This section traces a search for the pressure at which the lattice parameter c of InN (wurtzite) equals 5.6635 Å, within 0.0080 Å, based on PET-OMAD-S calculations performed in UPET. It should be kept in mind that the calculations were restricted to 0, 1.5, 3 and 6 GPa.

The first run, at 0 GPa, gives 5.7234 Å. The current value is too high, and the physics offers a clear guide here: pressure usually shortens the lattice parameters. Following this, the search turns to 1.5 GPa, where the value is 5.7019 Å.

The last two runs, joined by a straight line, point to roughly 4.2 GPa. At 3 GPa, the closest setting available, the value is 5.6814 Å. The change was in the right direction but too small, so we go on to 6 GPa and obtain 5.6414 Å. No available setting meets the target of 5.6635 Å within the tolerance. The results for the neighbouring settings 3 GPa and 6 GPa bracket it, but both miss. Of the two, 3 GPa comes closest, giving 5.6814 Å, and linear interpolation places the target at roughly 4.3 GPa.